Runs with PBE in VASP 6.6.1 are used to locate the biaxial strain in the (0001) plane at which the minimum direct gap of GaAlN2 (P3m1) equals 2.49 eV, within 0.01 eV. Settings that can be run are limited to -2.4, -1.2, 0, +1.2 and +2.4 %.

At −1.2 % the first run gives 2.60 eV. With the value too high and only one run so far, the next run is at −2.4 %. It gives 2.62 eV. That step went the wrong way. At 0 % the result is 2.56 eV. A linear estimate gives about +2.8 %. Run at +2.4 %, nearest possible: 2.37 eV. A straight line through the last two runs reaches the target at about +0.9 %. Nearest available setting +1.2 %: 2.49 eV. The target was 2.49 eV, and this result is within tolerance. Done.